We are looking for a minimum optical phonon frequency of 26 cm⁻¹, within 1 cm⁻¹, among 9 crystals of space group P2. The minimum optical phonon frequency is calculated for one crystal at a time, with SevenNet-l3i5+D3(BJ) in SevenNet 0.13.0. Earlier calculations give the mean nearest-neighbour distance for each candidate, as listed here.

```
candidate	mean nearest-neighbour distance (Å)
ScVCl8	2.290
HfTiI8	2.710
HfTiBr8	2.486
ZrHfI4Cl4	2.568
ZrHfCl4F4	2.139
ScNbCl8	2.357
HfTiCl8	2.320
ScTaCl8	2.344
SnSiO4	1.726
```

For crystals of space group P2, earlier results show the mean nearest-neighbour distance and the minimum optical phonon frequency mostly moving in opposite directions, so a larger mean nearest-neighbour distance suggests a lower minimum optical phonon frequency. That guides our choice.

As a first try we take SnSiO4. The calculated minimum optical phonon frequency is 62 cm⁻¹.

Since the result exceeds the target, the next candidate has a larger mean nearest-neighbour distance. This is ZrHfI4Cl4 (2.568 Å), which gives 23 cm⁻¹.

A straight line through the last two results puts the target at a mean nearest-neighbour distance of about 2.503 Å. Of the remaining candidates, HfTiBr8 comes nearest (2.486 Å), and it gives 26 cm⁻¹.

That matches the target of 26 cm⁻¹, so the search ends with this crystal.